Which of the crystals of space group R3m meets a target density?

Which of 13 crystals of space group R3m has a density of 4.904 g/cm³, within 0.200 g/cm³? To answer this, the density is calculated candidate by candidate at the r2SCAN+D4 level using the unnamed code. For each candidate, the mean atomic mass is available in advance and is shown below.

| candidate | mean atomic mass (u) |
|---|---|
| GaAlP2 | 39.7 |
| Mg2Zn3Te5 | 88.3 |
| AgBiAsI | 129.7 |
| AlIn3As2P2 | 72.9 |
| InTe | 121.2 |
| GaAlAs2 | 61.6 |
| RbLiBrCl | 51.9 |
| Bi5Sb3 | 176.3 |
| In5As2P3 | 81.7 |
| In5Sb2P3 | 91.1 |
| Al2Ga3As4P | 59.4 |
| RbClO3 | 33.8 |
| In2TeS | 97.3 |

The choice of candidates is guided by the observation, from earlier results for crystals of space group R3m, that a higher mean atomic mass tends to coincide with a higher density.

The first candidate, RbLiBrCl, gives a density of 3.163 g/cm³.

Since the result lies below the target, the next candidate should have a higher mean atomic mass. The choice is In2TeS (97.3 u), giving 5.163 g/cm³.

A linear estimate from the last two results suggests that the target corresponds to a mean atomic mass near 91.4 u. The nearest remaining candidate is In5Sb2P3, with 91.1 u, which yields 5.206 g/cm³.

The result for In5Sb2P3 moved away from the target, contrary to the rule of thumb, indicating that the mean atomic mass alone does not determine the outcome. The search therefore continues. Since the result lies above the target, the next candidate should have a lower mean atomic mass. The choice is In5As2P3 (81.7 u), giving 5.108 g/cm³.

A straight line through the last two results places the target at a mean atomic mass of about 62.1 u. Of the remaining candidates, GaAlAs2 (61.6 u) comes closest and gives 4.534 g/cm³.

From a linear estimate through the last two points, the target should lie at a mean atomic mass of approximately 74.6 u. We therefore calculate AlIn3As2P2 (72.9 u), the nearest remaining candidate, obtaining 4.765 g/cm³.

As this matches the target within the tolerance, the crystal sought has been found and the search terminates.